Here is a search problem. Which of these 11 crystals that contain titanium has a density of 8.2 g/cm³ to within 0.4 g/cm³? We answer it with VASP at the rMS-RPBEl level, one candidate after another.

The candidates and their known mean atomic mass are as follows.

```
candidate	structure	mean atomic mass (u)
TiIrWMo	F-43m	130
Ti3Co4Pt	R-3m	72
Zr2HfTiS6O2	C2	53
Ti3Co4Rh	R-3m	60
Zr2HfTiO8	C222	45
Ti2VC3	Immm	30
Ti3Mo2	R-3m	67
ZrTi2C3	Immm	37
TiSi	Pnma	38
PbTiO3	R3m	61
TiAlPt2	P4/mmm	116
```

Among crystals that contain titanium, a higher mean atomic mass has mostly gone with a higher density in earlier results, which tells us where to look.

First up is TiSi, with a result of 4.2 g/cm³. This is too low, so a crystal with a higher mean atomic mass is chosen next: Ti3Co4Pt, with a mean atomic mass of 72 u. It gives 9.4 g/cm³. Since the result exceeds the target, the next candidate has a lower mean atomic mass. This is PbTiO3 (61 u), which gives 7.9 g/cm³. The result is close enough, so the search can stop here with this crystal.